This search aimed to find the strain along [110] under uniaxial stress that brings the density of Ga4AsP3 (P-43m) to 4.340 g/cm³, within 0.006 g/cm³. All runs used PBE in VASP. Runs were only possible at -2.4, -1.2, 0, +1.2 and +2.4 %.

At +2.4 %, the first calculation gave 4.251 g/cm³.

Because stretching a crystal usually lowers its density and the last result was too low, the next setting followed directly: +1.2 %. Its run gave 4.279 g/cm³.

A straight line through the last two runs reached the target at about -1.4 %. The nearest available setting was -1.2 %, which gave 4.338 g/cm³.

With that, the target was met and the search was closed.